I tried to determine the strain along [11-20] under uniaxial stress at which In2SbN (R3m) reaches a volume per atom of 23.551 Å³, allowing a deviation of 0.010 Å³. All runs were done with PBEsol in VASP. Only -1.5, -0.75, 0, +0.75 and +1.5 % could be used as settings in my runs.

My first run, at 0 %, gave 23.506 Å³. The value so far was too low. Since stretching a crystal usually gives it more volume, I moved to +1.5 %, which gave 23.623 Å³. I drew a straight line through my last two results, which crosses the target near +0.58 %. The nearest setting available was +0.75 %, giving 23.551 Å³. The result is within the tolerance, which ended the search after three runs.